# Selecting from crystals of four elements by minimum direct gap

This search identifies, among 9 crystals of four elements, a crystal whose minimum direct gap equals 2.59 eV within 0.09 eV, calculating one candidate at a time (PBE, VASP 6.6.1).

Earlier calculations give the formation energy of each candidate:

```
candidate           formation energy (eV/atom)
LiGaIr4O8 (F-43m)                      -0.7796
NbSbH2O6 (R-3)                         -1.4598
Al4In3As3P4 (R3m)                      -0.3815
Sr3ZrSn2O9 (P-3m1)                     -2.5628
HfSiGe2O8 (P-1)                        -2.2567
MgHfCu2Te4 (I-4)                       -0.4144
Zn3Hg3Pb2S8 (P3m1)                     -0.3779
HfTiMn2O6 (R3)                         -2.5378
BeAl2P2S (P-6m2)                       -0.3076
```

Among crystals of four elements, a higher formation energy has mostly gone with a smaller minimum direct gap in earlier results, and this guides the search. The calculation begins with MgHfCu2Te4 and yields 1.32 eV. Since the value lies below the target, we turn to NbSbH2O6, whose formation energy is lower at -1.4598 eV/atom. It gives 2.63 eV. With this result, the crystal matching 2.59 eV is found.